## Rb2AgPO4 (P2_1/m): adjusting pressure to obtain a required mean nearest-neighbour distance

This brief records a search for the pressure that brings the mean nearest-neighbour distance of Rb2AgPO4 (P2_1/m) to 1.94 Å, to within 0.01 Å, using PET-MAD-S 1.6 as implemented in UPET. Only the settings 0, 3, 6 and 9 GPa are accessible to the calculations.

The search begins at 0 GPa, which gives 1.97 Å.

At this stage the result is too high. It is known that pressure usually brings the atoms closer together. The search therefore moves to 3 GPa, where the value is 1.94 Å.

At 3 GPa, the result of 1.94 Å lies within the tolerance, and the search ends after two runs.